**Determination of the biaxial strain in the (111) plane at which MnNi6Pt (Fm-3m) attains a specified volume per atom**

Calculations with PBEsol in VASP 6.6.1 are carried out at several values of the biaxial strain in the (111) plane until the volume per atom of MnNi6Pt (Fm-3m) lies within 0.04 Å³ of 11.62 Å³. Calculations are available at the following settings only: -1.2, 0, +1.2 and +2.4 %.

The initial run is made at 0 % and gives 11.31 Å³. The last value was too low, and stretching a crystal usually gives it more volume. Accordingly, +1.2 % is tried next and yields 11.51 Å³. Linear estimation from the last two runs suggests +1.9 %. Taking the nearest available setting, +2.4 %, one obtains 11.70 Å³. The target of 11.62 Å³ lies between the results for +1.2 % and +2.4 %, which are neighbouring settings, but neither falls within the tolerance. The closer of the two is +2.4 %, at 11.70 Å³. A linear interpolation between them reaches the target at about +1.9 %.